The aim is to find the biaxial strain in the (001) plane that brings the volume per atom of BaSrSb4O12 (P2/m) to 15.52 Å³, within 0.02 Å³. This is done by a sequence of calculations with PBE in VASP. The settings open to calculation are restricted to -2.25, -1.5, -0.75 and 0 %.

The search is begun at 0 %, where 15.78 Å³ is obtained. The value obtained so far is too high. Since stretching a crystal usually gives it more volume, the next run is made at -1.5 %, which gives 15.52 Å³. The target is thus met at -1.5 %, with 15.52 Å³, after two runs.